# On the biaxial strain in the plane normal to [111] required for a given pressure in Mg2Sn (Fm-3m)

The aim is to find the biaxial strain in the plane normal to [111] at which Mg2Sn (Fm-3m) has a pressure of -2.4 GPa, to within 0.2 GPa. Calculations were carried out with PBE in the unnamed code. Runs can be carried out at -1.95, -0.53, +2.64 and +4.98 % and at no other settings.

The first run, at -0.53 %, gives 0.3 GPa. So far the value is too high. It is known that stretching a crystal lowers the pressure in it. The search therefore continues with +2.64 %, and the result is -1.4 GPa. Fitting a straight line to the two most recent points suggests about +4.5 %. The closest setting that can be used is +4.98 %, where the result is -2.4 GPa. This result is close enough to the target, within the stated tolerance, and the search ends at this point.

The table below lists each run described above, in the sequence in which it was performed.

| strain (%) | pressure (GPa) |
|---|---|
| -0.53 | 0.3 |
| 2.64 | -1.4 |
| 4.98 | -2.4 |